# Searching crystals that contain aluminium for a given Debye temperature

I wanted to find, among 16 crystals that contain aluminium, one with a Debye temperature of 339 K give or take 20 K. Each candidate was calculated in turn with PET-OMat-S in UPET 0.3.1.

From earlier calculations I already had the volume per atom of each candidate:

| candidate | structure | volume per atom (Å³) |
|---|---|---|
| Al4NiPtRu2 | R-3m | 13.342 |
| ZrTaAlC | P6_3mc | 15.858 |
| GaAlAs2 | R3m | 23.677 |
| Al3Ga | Cmmm | 16.858 |
| AlSb | wurtzite | 30.237 |
| NbAlC2 | R-3m | 10.675 |
| HfAl2 | cubic Laves | 17.333 |
| SrAlGaSe4 | P4/nbm | 27.778 |
| Al2GaIn4B3Sb10 | C2 | 28.390 |
| ScAlIn2N4 | Fmmm | 11.595 |
| AlIn5N6 | P31m | 15.024 |
| Al3GaB2N6 | P31m | 9.096 |
| Ti2AlFeO6 | R-3 | 10.705 |
| Al3In2Sb4P | R3m | 30.558 |
| Ti2Al5Ag | P2 | 16.564 |
| Ti3Al2W3C4 | P3m1 | 12.339 |

In earlier results for crystals that contain aluminium, the ones with a larger volume per atom mostly had a lower Debye temperature, which is what I used here. I began with NbAlC2. Its Debye temperature comes out at 725 K. This is too high, so a crystal with a larger volume per atom is next: SrAlGaSe4, with 27.778 Å³. It gives 211 K. Fitting a straight line to the last two results, the target should be at a volume per atom of roughly 23.519 Å³. The closest remaining candidate is GaAlAs2 (23.677 Å³), which gives 348 K. So this is the crystal I was looking for.